We look for the biaxial strain in the (001) plane at which BaSrCd4Si4 (Cm) has a mean nearest-neighbour distance of 2.8114 Å. A deviation of up to 0.0010 Å is accepted. The calculations use PET-OMat-S in UPET 0.3.1. Calculations are available only at 0, +1, +2 and +3 %.

The search starts at +1 %. The result is 2.7996 Å. The current value is too low. From physics, stretching a crystal usually moves its atoms apart. The search therefore moves to +2 %. This run gives 2.8073 Å. A straight line through the two latest runs suggests about +2.5 %. The run is made at +3 %, the closest available setting. It gives 2.8116 Å. This is within the tolerance of the target. The search stops here.